The question is which biaxial strain in the (0001) plane brings the volume per atom of TiO2 (P3_121) to 19.842 Å³, within 0.050 Å³. Calculations with PBEsol in VASP answer it. The available settings are -2, -1, 0, +1 and +2 %. No others can be run.

The search starts at 0 %. The result is 19.696 Å³. So far the result is too low. Since stretching a crystal usually gives it more volume, the next setting is +1 %. It gave 19.827 Å³. The value falls inside the tolerance. The search took two runs in all.